Using PBE in the unnamed code, I searched 10 crystals that contain calcium for an elastic constant C33 of 138 GPa, within 10 GPa, one calculation at a time. Before choosing, it helps to look at the formation energy of the candidates, which earlier calculations have already supplied. The table below gathers them.

| candidate | structure | formation energy (eV/atom) |
|---|---|---|
| CaZnPI | R3m | -0.975 |
| Na4Ca2CS2 | P4/mmm | -0.254 |
| BaCaSi4 | P-3m1 | -0.359 |
| Cs5Ca2As3 | I4/mmm | -0.531 |
| SrCaTa2O6 | P4/mmm | -2.799 |
| CaLiY6 | P-6m2 | 0.165 |
| CaAg4Bi2 | R-3m | -0.188 |
| BaCaGa4P4 | P-3m1 | -0.663 |
| BaCaNCl | R3m | -1.423 |
| CaSn2PbO6 | P4/mmm | -1.682 |

For crystals that contain calcium, earlier results show a clear tendency: a higher formation energy mostly comes with a lower elastic constant C33. I let this guide the choice. The first candidate is SrCaTa2O6, and its elastic constant C33 comes out as 381 GPa. That is too high, so next comes a crystal with a higher formation energy: Cs5Ca2As3, with -0.531 eV/atom. It gives 31 GPa. The linear estimate from the last two results is a formation energy of about -1.224 eV/atom. BaCaNCl, with -1.423 eV/atom, is nearest among those left and gives 89 GPa. The result is below the target, so I picked CaSn2PbO6, whose formation energy is lower at -1.682 eV/atom. It gives 275 GPa. After four runs, the search ends without a match. Going by the results so far and the rule I used to steer the search, the crystal I was after should have a formation energy between -1.682 eV/atom and -1.423 eV/atom. Yet none of the candidates I had not tried falls in that range. The closest I came was BaCaNCl, at 89 GPa.